# The biaxial strain in the (0001) plane required for a prescribed band gap in Si3Ge3N8 (P31c)

I ask at which biaxial strain in the (0001) plane the band gap of Si3Ge3N8 (P31c) reaches 2.952 eV, within 0.050 eV, and answer this with PBEsol calculations in VASP 6.6.1. The settings available to me were 0, +1, +2 and +3 %, and I have no results in between.

I begin at 0 %, where I find 3.537 eV. I began at an extreme of the setting range and obtained a value above the target. That left settings on one side only, and I continued with +2 %, which yielded 3.075 eV. From a linear estimate based on the last two runs, I expect the target near +2.5 %. I run the closest available setting, +3 %, and obtain 2.810 eV. I end this search without a suitable setting. The target of 2.952 eV falls between the results of the neighbouring settings +2 % and +3 %, and both lie outside the tolerance. The better of them is +2 %, giving 3.075 eV. A straight-line estimate between them puts the target near +2.5 %.